# Finding the biaxial strain in the (0001) plane that gives LiNiO2 (R-3m) a target volume per atom

At which biaxial strain in the (0001) plane does the volume per atom of LiNiO2 (R-3m) come to 9.11 Å³, within 0.02 Å³? To answer this, SevenNet-0 calculations are run in SevenNet at several settings. Calculations are possible at 0, +1.2, +2.4 and +3.6 %. Settings in between these values are not covered.

A first run is made at 0 %. It gives 8.73 Å³.

Because stretching a crystal usually gives it more volume, and the value so far is too low, the workflow moves to +2.4 %. This run gives 8.99 Å³.

From the last two runs, a linear estimate puts the target at about +3.5 %. The run is made at +3.6 %, the nearest available setting, and gives 9.12 Å³.

The search is complete after three runs, because this value is within the tolerance.